Selecting a crystal by volume per atom from crystals that contain indium

The task is to find, among 11 crystals that contain indium, one with a volume per atom of 17.7 Å³ within 0.4 Å³. Candidates are calculated one by one with PBEsol in the unnamed code.

Known values of the mean atomic mass for all candidates:

<table>
<tr><th>candidate</th><th>structure</th><th>mean atomic mass (u)</th></tr>
<tr><td>Al2In2BAs5</td><td>R3m</td><td>66.90</td></tr>
<tr><td>Ga4In4Bi4SbAs3</td><td>R3m</td><td>120.04</td></tr>
<tr><td>InCuAu2Sn2</td><td>Immm</td><td>134.95</td></tr>
<tr><td>AlGa2InAs2N2</td><td>Cm</td><td>57.39</td></tr>
<tr><td>InN</td><td>R3m</td><td>64.41</td></tr>
<tr><td>In2AuCl3</td><td>P-3m1</td><td>88.83</td></tr>
<tr><td>LaSc3InN5</td><td>Imm2</td><td>45.86</td></tr>
<tr><td>AlGaIn4As4P2</td><td>P1</td><td>76.47</td></tr>
<tr><td>Ti6InSn</td><td>P-6m2</td><td>65.09</td></tr>
<tr><td>Cs2InTlF6</td><td>Fm-3m</td><td>69.90</td></tr>
<tr><td>ScAlIn4As4N2</td><td>P3m1</td><td>71.58</td></tr>
</table>

For crystals that contain indium, earlier results link a higher mean atomic mass to a larger volume per atom in most cases. The choice of the next candidate follows this trend.

The search starts with LaSc3InN5, which gives 12.9 Å³. Since the value lies below the target, Cs2InTlF6 is chosen next for its higher mean atomic mass of 69.90 u. It yields 20.9 Å³. Drawing a straight line through the last two results gives a mean atomic mass of about 60.28 u. AlGa2InAs2N2, with 57.39 u, lies nearest and yields 17.4 Å³. This is the crystal that was looked for, and the search stops here.